At which biaxial strain in the (001) plane does the volume per atom of MgCd2Se2S (Imm2) come to 26.825 Å³, within 0.030 Å³? Calculations with PBE in GPAW are used to answer this. Calculations are available only at the following settings: -3.6, -2.4, -1.2 and 0 %.

A first calculation at 0 % gives 27.277 Å³. It is known that stretching a crystal usually gives it more volume. With the current value too high, the next run therefore uses −1.2 % and returns 27.068 Å³. A linear estimate from the last two runs puts the target at about −2.6 %. The closest setting available is −2.4 %, and it gives 26.834 Å³. This value is acceptable, being within the tolerance, and the search concludes with three runs in all.